# InSb (zinc blende): choosing the biaxial strain in the (111) plane to reach a given density

I searched for the biaxial strain in the (111) plane at which the calculated density of InSb (zinc blende) equals 5.762 g/cm³ within 0.020 g/cm³. All runs used PBEsol in Quantum ESPRESSO. I could run the calculations only at the following settings: -2, -1, 0, +1 and +2 %.

I began at +1 %, which gave 5.614 g/cm³. It is known that stretching a crystal usually lowers its density. Because the current value was too low, this pointed to -1 % as the next setting, and the run there gave 5.767 g/cm³. With this value inside the tolerance, I ended the search, having made two runs. An interpolation between the runs places the exact value of 5.762 g/cm³ at about -0.93 %.